For HfWO4 (Cmmm), the biaxial strain in the (001) plane is varied until the density of states near the Fermi level is 0.695 states/eV per atom within 0.005 states/eV per atom. All runs use LAK in VASP 6.6.1. The crystal structures had been relaxed with PBE before these calculations. Runs are possible only at the following settings: -2.4, -1.2, 0, +1.2 and +2.4 %.

At 0 % the result is 0.732 states/eV per atom. This is too high, and one run does not show which way to go. A second run at +1.2 % gives 0.696 states/eV per atom. This meets the target within the tolerance. The search ends after two runs.